To find the biaxial strain in the (0001) plane for which the elastic constant C33 of AlBAs2 (R3m) equals 234.3 GPa within 1.0 GPa, we run a series of PBEsol calculations in Quantum ESPRESSO 7.5. The choice is restricted to the settings -0.8, 0, +0.8 and +1.6 %, since runs are possible at these values only.

At 0 %, the starting point, the result is 227.8 GPa. That falls short of the target, but with one point we cannot say which way to move. A run at +1.6 % gives 214.2 GPa.

From a linear estimate based on the last two runs, the target lies at about -0.76 %. Running at -0.8 %, the nearest available setting, yields 234.9 GPa. With the result inside the tolerance around the target of 234.3 GPa, the search is complete.